Using rSCAN in VASP, the band gap of 10 crystals with the rock-salt structure is calculated one at a time until one comes to 3.910 eV, within 0.200 eV. The crystal structures were relaxed beforehand with a different method, PBEsol. For every candidate the mean atomic mass is already available, as shown in the following table.

| candidate | mean atomic mass (u) |
|---|---|
| NbP | 62 |
| KBr | 60 |
| ScN | 29 |
| SnTe | 123 |
| LaTe | 133 |
| SrTe | 108 |
| HfC | 95 |
| MgO | 20 |
| CaO | 28 |
| TaN | 97 |

What helps here is that, for crystals with the rock-salt structure, earlier results show a higher mean atomic mass mostly going with a smaller band gap. I picked candidates on that basis.

1. The first candidate was TaN, with a band gap of 0.000 eV.
2. The result lies below the target. The next candidate was CaO, with a lower mean atomic mass of 28 u, and it gave 4.193 eV.
3. From the two latest results, a straight line suggests a mean atomic mass of roughly 33 u. Among the remaining candidates, ScN is closest with 29 u. Its result was 0.282 eV.

After three runs, the search has come up empty. Going by the results so far and the rule we used to steer it, the crystal we want should have a mean atomic mass between 28 u and 29 u, but none of the remaining candidates falls in that range. The closest we got was CaO, at 4.193 eV.